Which of these 12 crystals that contain aluminium has an effective hole mass of 0.451 mₑ, within 0.070 mₑ? Each candidate is calculated in turn, with PBEsol in VASP 6.6.1.

The table lists the band gap of each candidate. The values come from earlier calculations.

| candidate | structure | band gap (eV) |
|---|---|---|
| Al3Ga2AsP4 | Cm | 1.408 |
| YAlGaBiO6 | R3 | 2.904 |
| Al4GaSbAs4 | R3m | 0.417 |
| Al5Sb3AsP | R3m | 0.302 |
| Al3InHg2Te8 | C2 | 0.833 |
| NbAlO4 | Pnc2 | 3.113 |
| Al4GaP5 | R3m | 1.394 |
| YAl3PN3 | Cm | 1.165 |
| AlGa4P5 | I-4 | 1.482 |
| AlGaIn6N8 | P3m1 | 0.319 |
| Sc2Al5InO12 | R3 | 4.174 |
| YAl2GaN4 | C2/m | 1.777 |

Earlier data on crystals that contain aluminium help here. Those with a larger band gap tend to have a larger effective hole mass. So the band gap points to the next candidate. For AlGaIn6N8, the first candidate, the calculation gives 0.140 mₑ. The result is below the target. So the next pick is Al3InHg2Te8, with a larger band gap of 0.833 eV. It gives 0.203 mₑ. Draw a straight line through the last two results. The target falls at a band gap of roughly 2.856 eV. Next: YAlGaBiO6, with 2.904 eV. It gives 1.628 mₑ. Linear estimate from the last two results: a band gap of about 1.193 eV. The nearest remaining candidate is YAl3PN3 (1.165 eV). Result: 0.405 mₑ. The tolerance is met, so this is the crystal we wanted.